Finding the biaxial strain in the (001) plane that gives NbWAsP3 (Cm) a chosen density

Sought: the biaxial strain in the (001) plane at which NbWAsP3 (Cm) has a density of 8.05 g/cm³, within 0.02 g/cm³. Calculations with PBEsol in GPAW. Runs are possible only at -1.2, 0, +1.2 and +2.4 %.

At 0 % the value is 7.93 g/cm³. -1.2 % comes next, because the value is too low and stretching a crystal usually lowers its density. It yields 8.04 g/cm³. That matches 8.05 g/cm³ within tolerance, and the search stops here, after two runs.